# Candidates among crystals of three elements for a required elastic constant C12

An elastic constant C12 of 164.7 GPa, to within 6.0 GPa, is sought among 14 crystals of three elements. One candidate at a time is calculated with SevenNet-l3i5+D3(BJ) in SevenNet. Values of the mean nearest-neighbour distance are available for all candidates from earlier calculations. They are set out in the following table.

| candidate | mean nearest-neighbour distance (Å) |
|---|---|
| YAlN2 (P-6m2) | 2.149 |
| ScBiO4 (I-4) | 1.991 |
| Ga3In2N5 (R3m) | 2.004 |
| MgSiO3 (R3c) | 1.816 |
| Ga3InSe4 (P3m1) | 2.510 |
| GdY2N3 (P-3m1) | 2.449 |
| GaInSe2 (P6_3mc) | 2.561 |
| AlNO4 (P3_221) | 1.444 |
| HfSeS (P3m1) | 2.582 |
| Na3AsSe3 (R3c) | 2.642 |
| ZnPb2I6 (P3m1) | 3.113 |
| Ge5SnN8 (R-3m) | 1.955 |
| Y3AlO6 (R3) | 2.039 |
| ZrTiS4 (P-3m1) | 2.491 |

For crystals of three elements, a lower elastic constant C12 has mostly been found together with a larger mean nearest-neighbour distance in earlier results, and candidates are chosen on this basis. The first candidate is Y3AlO6, and its elastic constant C12 comes out as 142.8 GPa. Too low a value calls for a smaller mean nearest-neighbour distance, and Ge5SnN8, with 1.955 Å, is calculated next, yielding 132.6 GPa. For Ge5SnN8, the rule of thumb fails, as the result departs from the target. Other factors besides the mean nearest-neighbour distance must play a part, and the search proceeds. As the value lies below the target, MgSiO3 is selected, having a smaller mean nearest-neighbour distance of 1.816 Å. It gives 167.4 GPa. The target, 164.7 GPa, is met by this crystal, which is therefore the one sought.